Using PET-OMAD-S in UPET, we search for the biaxial strain in the (001) plane at which the strain normal to the plane of Nb5V2C3N4 (Imm2) equals 0.9 % to within 0.2 %. The only settings at which we can run the calculation are -2.4, -1.2, +1.2 and +2.4 %.

We begin at −2.4 %, where the calculation yields 2.1 %. So far the result is too high. Physics tells us that a crystal that is stretched in a plane usually gets thinner across it, and following that hint we move to −1.2 %, where the value comes out at 1.0 %. That falls within the tolerance, so no further runs are needed, and the search is complete after two runs.